### Cd2SnO4 (Pbam) and the share of Cd replaced by Zn needed for a target mean nearest-neighbour distance

To find where the mean nearest-neighbour distance of Cd2SnO4 (Pbam) comes to 1.975 Å, within 0.009 Å, we vary the share of Cd replaced by Zn and calculate each setting with MACE-MPA-0 in MACE. Each candidate setting must come from this list: 0, 25, 50, 75 and 100 %.

A first calculation at 50 % yields 2.071 Å. Too high. To find the direction, we add a run at 75 % and obtain 2.023 Å. Drawing a straight line through the two latest points puts the target near 100 %. At 100 %, the nearest setting we can use, the value is 1.981 Å. This one is within the tolerance, and the search finishes.